The task is to identify which of 9 films that contain zirconium has a density of states near the Fermi level of 0.90 states/eV per atom within 0.02 states/eV per atom. Candidates are calculated one after another with PBEsol, using Quantum ESPRESSO.

Earlier calculations provide the mean nearest-neighbour distance of every candidate, as summarised in the table below.

| candidate | crystal structure | film | mean nearest-neighbour distance (Å) |
|---|---|---|---|
| Zr4CN(100) | Cmmm | 7.6 Å | 2.24 |
| ZrTa2(100) | I4/mmm | 6.7 Å | 2.76 |
| ZrHf2Si3(100) | – | 10 Å, Zr at the surface | 2.54 |
| ZrTiN2(11-20) | R-3m | 9.3 Å | 2.08 |
| ZrTiSi2(010) | Pmn2_1 | 6.7 Å | 2.48 |
| ZrNiSi2(100) | Pmn2_1 | 5.8 Å | 2.43 |
| ZrTi2CN2(11-20) | P3m1 | 4.6 Å | 2.07 |
| Zr2CN(100) | P4/nmm | 4.9 Å | 2.24 |
| ZrNi(110) | Cmcm | 9.3 Å | 2.56 |

For films that contain zirconium, a larger mean nearest-neighbour distance has been found in earlier results to go mostly with a higher density of states near the Fermi level, and the selection was guided accordingly.

The calculation for Zr2CN(100), chosen as the first candidate, gives 0.57 states/eV per atom. This result is too low, so a crystal with a larger mean nearest-neighbour distance is taken next: ZrNiSi2(100), with a mean nearest-neighbour distance of 2.43 Å. It gives 0.65 states/eV per atom. With the result below the target, ZrNi(110) is selected next for its larger mean nearest-neighbour distance of 2.56 Å. This yields 0.81 states/eV per atom. Since the value is too low, the search moves to a larger mean nearest-neighbour distance. For ZrTa2(100), with 2.76 Å, 1.52 states/eV per atom is obtained. The search for a crystal with 0.90 states/eV per atom was ended after four runs. The results indicate that such a crystal should have a mean nearest-neighbour distance between 2.56 Å and 2.76 Å, yet the untried candidates all lie outside this range. The closest result is that of ZrNi(110), 0.81 states/eV per atom.